The aim is a volume per atom of 13.484 Å³ for HfW3C2 (P6_3/mmc), within 0.030 Å³. The biaxial strain in the (0001) plane required is searched for with WC in GPAW 26.7.0. Calculations are available for -2, -1, 0, +1 and +2 % only.

The first calculation, at -2 %, results in 12.934 Å³. So far the value is too low. -1 % is tried next, since stretching a crystal usually gives it more volume. It gives 13.082 Å³. Linear estimation from the last two results gives about +1.7 %. At +2 %, the nearest setting available, 13.488 Å³ is obtained. The target is thus met within the tolerance after three runs.